## Searching crystals of space group P-3m1 for a chosen mean nearest-neighbour distance

We look for the crystal among 14 crystals of space group P-3m1 whose mean nearest-neighbour distance is 2.3548 Å, within 0.0300 Å, and calculate the mean nearest-neighbour distance of one candidate at a time with MACE-MPA-0 in MACE.

The following table gives the known mean atomic mass of all candidates.

```
candidate,mean atomic mass (u)
Li2MnO2,20.16
MgZn2Te3,89.64
TaAlN2,58.99
In3Te2S,105.29
Na2AlGaO4,25.84
Zr2HfS6,61.48
SrNb2Sn3O9,51.57
Si2Ge,42.93
CuAu2Ge3,112.56
HfSn2O6,56.88
Zn2Cd4Se3S3,76.12
Li2HfN2,44.08
LuScGa2O6,45.54
KBa2Ta3O9,66.71
```

For crystals of space group P-3m1, earlier results link a higher mean atomic mass to a larger mean nearest-neighbour distance in most cases, and the search relies on this link.

1. The search starts with Zr2HfS6, whose mean nearest-neighbour distance comes out at 2.5843 Å.
2. Since the value is too high, the search moves to Si2Ge, whose mean atomic mass is lower at 42.93 u. Its result is 2.3757 Å.

This crystal fits the target of 2.3548 Å, and the search concludes after two runs in total.